### Pressure and the width of the top valence band of MgS (rock salt)

Calculations with PBEsol in the unnamed code show at which pressure the width of the top valence band of MgS (rock salt) comes to 3.06 eV, within 0.03 eV. We can compute results at -2, -1, 0, 0.9, 2.1, 4.5, 9, 15 and 22.5 GPa, and at no other setting.

A first run at 2.1 GPa gives 2.50 eV. This value is too low. With only one run, the direction is open. A second run at −1 GPa gives 2.39 eV. The last two runs suggest, on a straight line, about 17.88 GPa. So the next run is at 15 GPa, the nearest setting. It gives 2.87 eV. A straight line through the last two runs reaches the target at about 21.33 GPa. The nearest available setting is 22.5 GPa. It gives 3.05 eV. The result lies within the tolerance. No further runs are needed.